# Density of Rb2S (antifluorite) as a function of biaxial strain in the (001) plane

Search over biaxial strain in the (001) plane for Rb2S (antifluorite). Goal: density = 2.84 g/cm³ within 0.01 g/cm³. Runs: PBE, VASP 6.6.1. Runs are available only at -3, -2, -1 and 0 %.

First run at 0 % gives 2.80 g/cm³. Because stretching a crystal usually lowers its density, a value that is too low calls for a step toward −2 %. Run at −2 %: 2.88 g/cm³. A line through the last two results gives about −1.0 %. Nearest setting is −1 %, result 2.84 g/cm³. That meets the tolerance. No further runs needed.